## Finding the biaxial strain in the (001) plane that gives ZrTi4N5 (I4/m) a chosen volume per atom

The target is a volume per atom of 10.49 Å³ for ZrTi4N5 (I4/m), within 0.02 Å³. The setting to vary is the biaxial strain in the (001) plane. Each run uses MACE-MPA-0 in MACE. The search is limited to the settings -1, 0, +1 and +2 %.

We start at 0 %. The result is 10.19 Å³. The value so far is too low. We know that stretching a crystal usually gives it more volume. The next setting is therefore +1 %. It gives 10.34 Å³. A straight line through the last two runs reaches the target at about +2.0 %. The nearest available setting is +2 %. It gives 10.50 Å³. The target of 10.49 Å³ is met within the tolerance. The search stops here.

Each run described above appears once in the next table. The rows follow the order of the calculations.

| strain (%) | volume per atom (Å³) |
|---|---|
| 0 | 10.19 |
| 1 | 10.34 |
| 2 | 10.50 |